Target: a formation energy of −3.506 eV/atom, within 0.100 eV/atom, among 11 crystals of space group P-42m. Candidates are calculated sequentially with SevenNet-l3i5 in SevenNet 0.13.0. Each candidate's volume per atom has already been calculated. The values are summarised in the table below.

| candidate | volume per atom (Å³) |
|---|---|
| Zr2HfGeS8 | 20.5 |
| AlGa2SbN4 | 13.0 |
| Al2GaAsN4 | 12.0 |
| Zr2HfGeSe8 | 24.0 |
| CdPtPb | 24.7 |
| Li2AuAsSe4 | 25.2 |
| YAlGa2N4 | 13.2 |
| ZrHf3O8 | 11.4 |
| Zr2HfGeO8 | 11.1 |
| Si6SnPb | 25.1 |
| Li2AuAsTe4 | 29.9 |

The choice of candidate is guided by earlier results for crystals of space group P-42m: in these, the volume per atom and formation energy mostly rise together, so a larger volume per atom points to a higher formation energy. For the first candidate, Li2AuAsTe4, the result is −0.343 eV/atom. The result lies above the target. We therefore move to a smaller volume per atom and try ZrHf3O8 (11.4 Å³), which gives −3.451 eV/atom. As this falls within the tolerance, the search ends with this crystal after two runs.